Finding the strain along [0001] under uniaxial stress that gives InCuO2 (P6_3/mmc) the right minimum direct gap

At what strain along [0001] under uniaxial stress does InCuO2 (P6_3/mmc) arrive at a minimum direct gap of 0.58 eV, give or take 0.01 eV? The search below answers this with PBEsol calculations in FLEUR. Because runs can only be performed at 0, +1, +2 and +3 %, the question comes down to choosing among these settings.

The first run, at 0 %, gives 0.68 eV. The search began at the edge of the range, where the result turned out too high. That narrowed the options to settings on one side only, and the following run, with +1 %, gives 0.63 eV. On a linear estimate, the target lies at about +2.0 %. The nearest setting that can be used is +2 %, and it gives 0.58 eV. That falls inside the tolerance, which brings the search to a close.